**Searching crystals of three elements for a given transverse speed of sound**

Here the task is to find, among 10 crystals of three elements, a crystal whose transverse speed of sound is 2.89 km/s, with a tolerance of 0.07 km/s. Each candidate is calculated separately with PET-OMat-S, running UPET.

I already know the mean atomic mass of all candidates. Here it is:

```
candidate,structure,mean atomic mass (u)
ZrWN,P3m1,96.4
Ta2NiO6,Cmmm,57.4
CdHg5S6,C2,109.0
Ti2Ru3W,P4/mmm,97.1
Mn2FeCo5,C2/m,57.5
Sc4Al3Ru,Im-3m,45.2
Al2In3P5,I-4m2,55.3
CsLuS2,R-3m,93.0
Co3RuSi8,Pm-3m,41.9
Pb3SeS2,P2/m,127.4
```

For crystals of three elements, I know from earlier results that the transverse speed of sound mostly falls as the mean atomic mass rises. Where I need a lower transverse speed of sound, I pick a candidate whose mean atomic mass is higher.

1. For CdHg5S6, the first candidate, I find 1.15 km/s.
2. The result is too low. The next candidate should have a lower mean atomic mass, so I take Co3RuSi8, with 41.9 u, and obtain 3.57 km/s.
3. A linear estimate from the last two runs gives a mean atomic mass of about 60.8 u. The closest candidate still available is Mn2FeCo5, at 57.5 u, and it comes out at 2.98 km/s.
4. The result is too high. The next candidate should have a higher mean atomic mass, so I take CsLuS2, with 93.0 u, and obtain 2.17 km/s.

Let me sum up where the search stands after four runs. Judging by the results and the rule I followed, the mean atomic mass I need lies between 57.5 u and 93.0 u. No candidate left untried has a mean atomic mass in that window. The best I found was 2.98 km/s, for Mn2FeCo5.